The aim is to find the thickness of a film with (100) faces at which Ca2PtO4 (Pbam) has a mean nearest-neighbour distance of 2.090 Å, to within 0.002 Å. Runs are made with r2SCAN+rVV10 in the unnamed plane-wave code. Only the following settings can be run: 5.7, 8.6, 11.4 and 14.3 Å.

Run 1 is at 5.7 Å. It gives 2.066 Å. Next run: 8.6 Å, which gives 2.084 Å. It was chosen because the first run used a setting at one end of the range and gave too low a value, so all remaining candidates lie on one side. Not far enough yet. The next setting, 11.4 Å, lies further in the same direction and gives 2.091 Å. With this, the target 2.090 Å is met within the tolerance. The search is complete.